Using GPAW with WC, we screen 12 crystals of space group I-4 one by one for an effective electron mass of 1.077 mₑ within 0.030 mₑ. Structures were relaxed beforehand with PBEsol. The band gap of each candidate is known from earlier calculations, as listed below.

```json
[
  {"candidate": "HfZnCu2Se4", "band gap (eV)": 0.99},
  {"candidate": "Mg5Te4Se", "band gap (eV)": 2.28},
  {"candidate": "SiGeS4", "band gap (eV)": 2.25},
  {"candidate": "GeCS4", "band gap (eV)": 1.73},
  {"candidate": "LiIn2AgSe4", "band gap (eV)": 0.75},
  {"candidate": "LiIn2AgS4", "band gap (eV)": 1.22},
  {"candidate": "In5AsP4", "band gap (eV)": 0.34},
  {"candidate": "Zn5Te4Se", "band gap (eV)": 1.16},
  {"candidate": "WMoPb2O8", "band gap (eV)": 2.64},
  {"candidate": "Cd5Te4Se", "band gap (eV)": 0.55},
  {"candidate": "GeSnS4", "band gap (eV)": 2.02},
  {"candidate": "LiIn2AgTe4", "band gap (eV)": 0.79}
]
```

Among crystals of space group I-4, a larger band gap has mostly gone with a larger effective electron mass in earlier results, and this guides the search.

In5AsP4 is tried first, with an effective electron mass of 0.028 mₑ. Too low. A larger band gap is needed, so WMoPb2O8 (band gap 2.64 eV) is calculated, giving 1.096 mₑ. This crystal meets the target of 1.077 mₑ, ending the search after two runs.